RPBE calculations in PySCF locate the number of layers that gives WSe2 (P6_3/mmc) an ionisation energy of 4.79 eV, within 0.01 eV. The crystal structures come from an earlier relaxation with rVV10. The available runs cover 1, 2, 3 and 4 layers and no settings in between.

We start at 1 layer and obtain 4.95 eV. The search opens at the extreme end of the range, and the result there is too high. That leaves settings on one side only. We run 3 layers next and obtain 4.79 eV. That meets the target of 4.79 eV within the tolerance, and the search stops.